**Tuning the lattice parameter b of Si3Ge2SnC2 (Cm) by pressure**

Goal: find the pressure that brings the lattice parameter b of Si3Ge2SnC2 (Cm) to 3.1613 Å, give or take 0.0030 Å. Method: WC, code: SIESTA. Only 0, 1.5, 3 and 6 GPa are available as settings for a run.

The first run, at 6 GPa, gives 3.1190 Å. Our last value was too low, and since pressure usually shortens the lattice parameters, we know where to look next. The run at 3 GPa gives 3.1456 Å. A linear estimate from the last two runs points to about 1.2 GPa. We run at the closest available setting, 1.5 GPa, and get 3.1593 Å. That meets the target of 3.1613 Å within the tolerance, so no further runs are needed.